Target: a mean nearest-neighbour distance of 2.1524 Å for Sc3AlN4 (C2/m), within 0.0040 Å. The setting varied is shear strain between [100] and [010], and each run uses PBE in the unnamed code. Runs can be performed only at 0, +2.25, +4.5 and +6.75 %.

At 0 %, the first result is 2.1751 Å. An extreme setting was tried first and gave too high a value. The remaining options all lie on one side, so +4.5 % comes next: 2.1290 Å. The straight line through the two most recent runs meets the target at about +2.2 %. At +2.25 %, the nearest setting, the result is 2.1539 Å. That meets the target of 2.1524 Å within the tolerance, and the search stops after three runs.